## Finding the pressure that gives CsW3O9 (P6/mmm) a chosen change in volume per atom

This part searches for a value of the pressure that brings the change in volume per atom of CsW3O9 (P6/mmm) to -3.738 %. Results within 0.200 % count as a match. The method is PBEsol, and the program is VASP 6.6.1. The calculations can only be done at 2.5, 5, 7.5 and 10 GPa.

The search begins at 10 GPa. Here the result is -4.821 %.

The first result, taken at the outermost setting, was under the target. The search can only move one way from there, so 7.5 GPa followed, giving -3.712 %.

This result is within the tolerance of the target. The search ends here.

An interpolation between the runs gives about 7.56 GPa for exactly -3.738 %.